The task is to find the strain along [100] under uniaxial stress at which Ga2Tl2Te3Se (Fmm2) has a volume per atom of 28.17 Å³, to within 0.02 Å³. I use LDA in CP2K for the runs. Runs are possible at -1.5, -0.75, 0, +0.75 and +1.5 %, and at no settings outside this list.

My first run is at 0 % and gives 27.99 Å³. So far the result has been too low. Stretching a crystal usually gives it more volume, which is why I chose +1.5 % for the next run. The result was 28.18 Å³. That is within the tolerance, so the search stops here. If I interpolate between the runs, exactly 28.17 Å³ corresponds to roughly +1.421 %.